We want the pressure that brings the volume per atom of AgPbAs (P4_2/mmc) to 25.7 Å³, give or take 0.1 Å³. Calculations with PBEsol, run in VASP 6.6.1, are used to find it. Runs can only be done at 0, 1.5, 3 and 6 GPa. Nothing in between is available.

At 0 GPa the calculation returns 27.3 Å³.

Because pressure lowers the volume per atom, and the current value is too high, 3 GPa is the setting to try next. It gives 25.7 Å³. This meets the target of 25.7 Å³ to within the tolerance, and the search ends.